Among 12 crystals that contain arsenic, we look for one whose volume per atom comes to 9.500 Å³, allowing 0.500 Å³ either way. We calculate the volume per atom with PET-OMAD-S+D3(BJ) in UPET, one crystal at a time. The following table gives the mean atomic mass of each candidate. These values are known before the search begins.

| candidate | structure | mean atomic mass (u) |
|---|---|---|
| ScGa2In3As6 | Cm | 81.5 |
| Ga3AsP2 | Imm2 | 57.7 |
| Al4In2As3P3 | Cm | 54.6 |
| AlInSbAs | Ima2 | 84.6 |
| AsP | R3m | 52.9 |
| B2AsN | P-4m2 | 27.6 |
| B5SbAs2P2 | I-4m2 | 38.8 |
| Al3AsP2 | Imm2 | 36.3 |
| Al2AsP | R3m | 40.0 |
| In6SbAs2P3 | P31m | 87.8 |
| Ga4As2PN | Aem2 | 59.2 |
| Ga4SbAs2P | P-42m | 72.7 |

When we choose among the candidates, a pattern from earlier results helps. In crystals that contain arsenic, those with a higher mean atomic mass mostly also have a larger volume per atom.

First we take Al4In2As3P3, for which the volume per atom is 22.553 Å³.

The result is above the target. Moving to a lower mean atomic mass leads to B2AsN, whose mean atomic mass is 27.6 u. The calculation gives 9.328 Å³.

This lies close enough to 9.500 Å³, so the search ends with this crystal after two runs.